# Choice of pressure for a target volume per atom in ZrH2 (I4/mmm)

The pressure at which the volume per atom of ZrH2 (I4/mmm) equals 8.36 Å³, to within 0.04 Å³, is found by calculations in UPET with PET-OMAD-S. The calculations are restricted to the settings 0, 5, 10 and 15 GPa.

The search begins at 0 GPa, where the value is 8.93 Å³. With the value too high, the next setting is chosen on the side indicated by physics: pressure lowers the volume per atom. This gives 5 GPa, with the result 8.63 Å³. A straight line through the last two runs reaches the target at about 9.5 GPa. The nearest available setting is 10 GPa, which gives 8.36 Å³. The deviation from the target 8.36 Å³ is within the tolerance. The search ends here.